This search looked for the share of Al replaced by In that brought the lattice parameter a of Al2AsP (Cm) to 7.18 Å, within 0.03 Å, using PET-OMAD-S calculations in UPET 0.3.1. Only 0, 16.7, 50, 83.3 and 100 % were available as settings for the runs.

The search began at 100 %, which gave 7.33 Å. The value from the first run, made at the edge of the available settings, was too high. This left settings on one side only. 83.3 % came next and gave 7.24 Å. This moved toward the target without reaching it, so the search continued in the same direction to 50 %, which gave 7.07 Å. The search closed with no setting inside the tolerance. The results for 50 % and 83.3 %, two neighbouring settings, lay on either side of 7.18 Å. Of these, 83.3 % was closer, giving 7.24 Å. A linear estimate put the target at roughly 72 %.